## Tuning the mean nearest-neighbour distance of AuW (CsCl type) by thickness of a film with (110) faces

The aim is to find the thickness of a film with (110) faces that gives AuW (CsCl type) a mean nearest-neighbour distance of 2.7332 Å, to within 0.0003 Å. Runs with MACE-MPA-0 in MACE settle the question. Runs are available only at the following settings: 4.5, 9, 13.6 and 18.1 Å.

The first calculation is done at 4.5 Å and comes out at 2.7185 Å.

The search started at one end of the range of settings. That first value was too low, so the search has to head the other way. Trying 13.6 Å gives 2.7330 Å. This is close enough to 2.7332 Å, so no further runs are needed.